**Mean nearest-neighbour distance of CoPd (R-3m) as a function of pressure**

For CoPd (R-3m), the pressure is sought at which the mean nearest-neighbour distance equals 2.614 Å, within 0.003 Å. Calculations with SevenNet-l3i5, carried out in SevenNet 0.13.0, provide the answer. It should be understood that results can be obtained solely at 0, 3, 6, 9 and 12 GPa.

The initial run is made at 0 GPa. It gives 2.652 Å. At this stage the result is too high. It is known that pressure usually brings the atoms closer together, and the search therefore moves to 3 GPa, where the value is 2.638 Å.

According to a straight line through the last two points, the target lies at about 8.1 GPa. Of the available settings, 9 GPa is nearest. It yields 2.612 Å. It agrees with the target of 2.614 Å within the tolerance, which concludes the search.